The target is a minimum direct gap of 0.67 eV for Mo2Te3Se (P-6m2), within 0.01 eV. I varied the biaxial strain in the (0001) plane and calculated each setting with rev-vdW-DF2 in VASP 6.6.1. The settings available to me are -1, -0.5, 0, +0.5 and +1 %, and nothing in between.

At -1 %, the first result is 0.69 eV. My first run sat at the very end of the available settings. Its value came out too high. So the search can only move in one direction. I ran 0 % next. The result is 0.60 eV.

The target is bracketed by -1 % and 0 %. A run at -0.5 %, between the two, gives 0.64 eV. Between the neighbouring settings -1 % and -0.5 %, the result passes through 0.67 eV. Neither of them lands within the tolerance, though. -1 % comes closest, with 0.69 eV. If the result changed linearly between them, the target would sit at roughly -0.80 %.

Below are all the runs I just described, in the order they were made.

```
strain (%)  minimum direct gap (eV)
-1                             0.69
0                              0.60
-0.5                           0.64
```